The goal is a band gap of 2.84 eV, within 0.20 eV. There are 12 crystals that contain lanthanum to choose from, and each is calculated with WC in GPAW 26.7.0 only when needed. Before these calculations, the structures had been relaxed with another method, PBEsol. For every candidate, the mean atomic mass is already available:

| candidate | structure | mean atomic mass (u) |
|---|---|---|
| KLaTi2O6 | P4/mmm | 36.97 |
| NaLaZr2O6 | Fm-3m | 44.03 |
| La4AlCuO8 | C2/m | 55.30 |
| LaCeO3 | P3m1 | 65.41 |
| LaZn2SbO6 | R-3 | 48.74 |
| Ba2LaTlCu2O7 | Pmm2 | 65.93 |
| LaYAl2O6 | Imm2 | 37.78 |
| LaCd2SbO6 | R-3 | 58.15 |
| LaLuTaNbO8 | P2 | 59.64 |
| LaLuAl2O6 | Imm2 | 46.38 |
| LiLaPbP2 | Pmmm | 83.00 |
| Ba2LaInCu2O7 | Pmm2 | 59.04 |

The choice is guided by earlier results for crystals that contain lanthanum, where a smaller band gap is mostly found together with a higher mean atomic mass. The search begins with LaCeO3, whose band gap is 0.00 eV. That is too low, so the next candidate should have a lower mean atomic mass: NaLaZr2O6, with 44.03 u. It gives 2.67 eV. Here the search ends, since this is the crystal we wanted.